# Finding the strain along [100] under uniaxial stress that gives TaNbN2 (Pm) a prescribed uniaxial stress

The uniaxial stress of TaNbN2 (Pm) is to be brought to 4.62 GPa, with a tolerance of 0.90 GPa, by varying the strain along [100] under uniaxial stress. All values are obtained from PBEsol calculations in VASP. Only a limited set of settings is available for the calculations, namely -2, -1, +1 and +2 %.

A first run is made at -2 %, and a value of -8.78 GPa is obtained. It is known that more stretching needs more tensile stress. With the current value too low, the setting is therefore moved to -1 %, and -4.37 GPa is obtained. The linear estimate from the last two runs is about +1.0 %. Since +1 % is the nearest available setting, it is chosen, and it gives 4.29 GPa. This is within the tolerance, and the search is ended.